Solution: picking one of the films that contain phosphorus with a set work function

The task is to find, among 9 films that contain phosphorus, one with a work function of 4.041 eV within 0.040 eV. Each candidate is calculated in turn with r2SCAN in VASP 6.6.1.

For each candidate, earlier calculations provide the mean nearest-neighbour distance:

| candidate | crystal structure | film | mean nearest-neighbour distance (Å) |
|---|---|---|---|
| NbP(11-20) | WC type | 6.6 Å | 2.47 |
| SrPd2BiP(110) | I4mm | 4.4 Å | 2.53 |
| GaRu2P(100) | P2_1 | 14.1 Å | 2.33 |
| GaP(0001) | R-3m | 19.1 Å | 2.30 |
| ErP(001) | rock salt | 5.6 Å | 2.76 |
| CrP2(100) | C2/m | 3.5 Å | 2.27 |
| MoP(11-20) | WC type | 8.0 Å | 2.41 |
| TiMoP2(010) | Imm2 | 9.8 Å | 2.42 |
| SrZrPI(11-20) | R3m | 6.1 Å | 2.78 |

Guide for the choice: in earlier results for films that contain phosphorus, the work function is mostly smaller where the mean nearest-neighbour distance is larger.

1. Starting with CrP2(100), the result is 4.770 eV.
2. That is too high, so a crystal with a larger mean nearest-neighbour distance comes next: NbP(11-20), with a mean nearest-neighbour distance of 2.47 Å. It gives 4.031 eV.

The search therefore ends here, after two runs, with the crystal that reaches 4.041 eV.